**Locating a given minimum optical phonon frequency among crystals that contain indium**

A search was made among 11 crystals that contain indium for a minimum optical phonon frequency of 22 cm⁻¹, within 3 cm⁻¹, with each candidate calculated in turn using PET-OMat-S in UPET. The table below gives the bulk modulus of every candidate, as known from previous calculations.

| candidate | structure | bulk modulus (GPa) |
|---|---|---|
| Y2Sc2InN5 | Cm | 163.4 |
| Ta2In3 | P4/m | 104.4 |
| In2NiSnO6 | P-6m2 | 150.5 |
| Ga2In2Bi3As | Pmm2 | 35.0 |
| InCuAuBi | P3m1 | 69.8 |
| LuInCo2 | Pmma | 93.7 |
| YAlIn2N4 | Pm | 126.1 |
| Sc3InN | Pm-3m | 104.5 |
| InNiPdSb | Pmn2_1 | 90.1 |
| In4SbAs2P | Pmm2 | 46.5 |
| Al3Ga2InP6 | P3m1 | 74.4 |

Earlier work on crystals that contain indium had shown a general tendency for a higher bulk modulus to accompany a higher minimum optical phonon frequency, and the search followed this tendency.

The search began with InCuAuBi, which gave a minimum optical phonon frequency of 69 cm⁻¹.

Being too high, the result led to the choice of Ga2In2Bi3As, a crystal with a lower bulk modulus of 35.0 GPa, which yielded 21 cm⁻¹.

With this result the search was complete, as the crystal met the target.